A search was made for the strain along [001] under uniaxial stress at which the transverse strain of CdSe (zinc blende) equals 0.6 % to within 0.1 %, using PET-OMat-S as implemented in UPET. Calculations are available only at -3, -1.5, +1.5 and +3 %, so the search is confined to these settings.

The first calculation, at +1.5 %, gives -0.6 %. Because a crystal that is stretched in one direction usually shrinks across it, a result that is too low points to the side of the range where -1.5 % lies, and the run at that setting gave 0.6 %. This is close enough to the target of 0.6 %, and the search ended after two runs.